Which value of the thickness of a film with (001) faces gives Au (fcc) the wanted work function

We sought the thickness of a film with (001) faces at which the work function of Au (fcc) reaches 5.35 eV, within 0.01 eV. The work function was calculated with rSCAN in GPAW 26.7.0. Before these calculations, the structures were relaxed with PBEsol. Only 4.1, 6.1, 8.2 and 10.2 Å are available as settings for the runs.

The first run, at 6.1 Å, gives 5.21 eV.

Too low. The next run, at 10.2 Å, shows which way to go: it gives 5.08 eV.

The step was in the wrong direction. A run at 4.1 Å, on the other side, gives 5.35 eV.

The result is close enough to 5.35 eV, so no further runs were needed.